Adjusting the strain along [0001] under uniaxial stress to reach a wanted mean nearest-neighbour distance in Cd3Te2Se (P3m1)

The task is to find the strain along [0001] under uniaxial stress that brings the mean nearest-neighbour distance of Cd3Te2Se (P3m1) to 2.746 Å, within 0.001 Å. Each run is a calculation with PET-MAD-S 1.6 in UPET. Runs are possible only at the settings -1, 0, +1 and +2 %.

We begin at 0 %. The result is 2.748 Å. We have a value that is too high. It is known that stretching a crystal usually moves its atoms apart. That points the search toward −1 %. With −1 % we obtain 2.745 Å.

The result agrees with the target 2.746 Å within the tolerance. We stop after two runs. Interpolation between the calculated points gives about −0.67 % for exactly 2.746 Å.